### Search over biaxial strain in its plane for a target mean nearest-neighbour distance in Mo2SeS3 (single layer)

We search for the biaxial strain in its plane at which the mean nearest-neighbour distance of Mo2SeS3 (single layer) reaches 2.4033 Å within 0.0010 Å, using LDA calculations in GPAW. The available settings are limited to -1.6, -0.8, 0, +0.8 and +1.6 %.

We start at -1.6 % and obtain 2.3839 Å. So far the result is too low. From physics, stretching a crystal usually moves its atoms apart. This points to -0.8 %, and the run gives 2.3884 Å. The last two runs define a straight line that meets the target at about +1.85 %. We therefore calculate at +1.6 %, the nearest option, which gives 2.4034 Å. This value is within the tolerance, which ends the search.